Which of 12 crystals of space group C2 that contain germanium has a Young's modulus of 276 GPa, within 9 GPa? The Young's modulus is calculated for one candidate at a time with PET-MAD-S 1.6 in UPET 0.3.1.

The following values of volume per atom come from earlier calculations on the candidates.

```
candidate	volume per atom (Å³)
Cd2Ge2AsP3	23.14
TiNbSi3Ge	14.62
ZrSi2Ge3N8	11.18
Si3Ge3P8	19.50
Ge3Sn3N8	13.07
Cd4Ge3SnAs8	26.03
ZrTiSi3Ge	15.78
Mg2GeSnAs2P2	24.92
Mg2Ag4GeSnSe8	26.59
TaNb3Ge2Se2	17.58
Ge3SnF8	16.69
Si8Ge7C	19.54
```

The choice is guided by a trend seen in earlier results for crystals of space group C2 that contain germanium: those with a larger volume per atom mostly show a lower Young's modulus.

Starting with Cd4Ge3SnAs8, the Young's modulus comes out at 71 GPa. Since the value is too low, the search turns to a smaller volume per atom, choosing TiNbSi3Ge (14.62 Å³). It gives 274 GPa. This is the crystal the search was looking for, found after two runs.